Calculations with MACE-MPA-0+D3(BJ) in MACE 0.3.16 are used to find a suitable biaxial strain in the (0001) plane for WMoSeS3 (P3m1). The target is a volume per atom of 18.19 Å³. The tolerance is 0.05 Å³. Calculations are restricted to the settings -2, -1, 0, +1 and +2 %.

The first run is at 0 %. It gives 18.45 Å³. The value so far is too high. Since stretching a crystal usually gives it more volume, the next setting is taken from the side this points to. That setting is −1 %. It gives 18.18 Å³. The result is close enough to the target. The search finishes after two runs. Interpolation gives about −0.96 % as the setting for exactly 18.19 Å³.